The question here is at which biaxial strain in the (10-10) plane the strain normal to the plane of Si5SnC6 (P3m1) reaches -0.252 %, within 0.050 %. I answered it with r2SCAN calculations in VASP. Results can be computed for -1.5, -0.75, +0.75 and +1.5 %, but not for any other setting.

A first run is made at +1.5 %. It gives -0.492 %.

So far the result is too low. Since a crystal that is stretched in a plane usually gets thinner across it, the next setting should be +0.75 %. The run with +0.75 % gives -0.252 %.

This value is close enough to -0.252 %. No further runs are needed.